# Which of the films with (110) faces reaches a chosen ionisation energy

This section searches 12 films with (110) faces for an ionisation energy of 5.85 eV, with a tolerance of 0.10 eV. We compute the ionisation energy of one candidate after another with PBEsol in ABINIT.

The following table gives, for every candidate, the band gap known from earlier calculations.

```
candidate,crystal structure,film,band gap (eV)
AlP(110),zinc blende,11.6 Å,1.14
Zn5Se3O2(110),–,"10 Å, O at the surface",0.41
SiO2(110),C222_1,4.4 Å,5.50
CdSe(110),zinc blende,8.6 Å,1.34
Ti3Sn3Se2S10(110),–,"8 Å, Se at the surface",0.55
BP(110),zinc blende,16.0 Å,0.28
MgTe(110),–,"12 Å, Te at the surface",0.53
Zn2SeO(110),–,"8 Å, O at the surface",0.49
RbBr(110),rock salt,4.8 Å,4.13
NaBr(110),rock salt,10.5 Å,3.62
LuVO4(110),I4_1/amd,4.9 Å,3.03
BaTiS4(110),C2/c,12.7 Å,1.28
```

Among films with (110) faces, a larger band gap mostly goes with a higher ionisation energy, as earlier results show. The search uses this relation to choose its candidates.

We take BP(110) first and obtain an ionisation energy of 5.48 eV. The value lies below the target. We therefore choose AlP(110), with a larger band gap of 1.14 eV, and obtain 5.73 eV. The last two results, joined by a straight line, point to a band gap of about 1.55 eV. Of the candidates left, CdSe(110) (1.34 eV) comes closest, and its calculation returns 5.71 eV. The result for CdSe(110) moves away from the target, against the rule of thumb, so the band gap is not all that counts. We continue the search. Since the result falls short of the target, the next candidate has a larger band gap. We take NaBr(110) (3.62 eV) and find 5.91 eV. This crystal matches the target 5.85 eV and ends the search after four runs.